# Worked example: choosing from crystals of space group Im-3m by longitudinal speed of sound

The task is to find, among 13 crystals of space group Im-3m, a crystal whose longitudinal speed of sound is 5.5 km/s within 0.2 km/s. Each candidate is calculated in turn with PBEsol, using VASP 6.6.1. The table lists the candidates together with their mean atomic masses, which are already known.

```
candidate  mean atomic mass (u)
RuOs3Si4                   98.0
YSc3Ag4                    81.9
Mg4AuRh3                   75.4
Al3Ru4Si                   64.2
Sc4Al3Ru                   45.2
Sc4Cu3Ru                   58.9
Al3GaIr4                  114.9
AlGa3Ir4                  125.6
Cs4BrCl3                   89.7
Sc4CuAg3                   70.9
Cs3RbBr4                  100.5
ScAl3Ir4                  111.8
Cs4I3Br                   124.0
```

In earlier results for crystals of space group Im-3m, those with a higher mean atomic mass have mostly had a lower longitudinal speed of sound, so we choose candidates with this in mind. We begin with Cs3RbBr4, and its longitudinal speed of sound is found to be 2.5 km/s. The target has not been reached, and so the next choice is Sc4Al3Ru, with a lower mean atomic mass (45.2 u). This gives 6.6 km/s. Drawing a straight line through the two most recent results, we expect the target near a mean atomic mass of 60.0 u. The closest remaining candidate is Sc4Cu3Ru, at 58.9 u, which yields 5.4 km/s. This is the crystal that meets the target of 5.5 km/s, and we stop after three runs.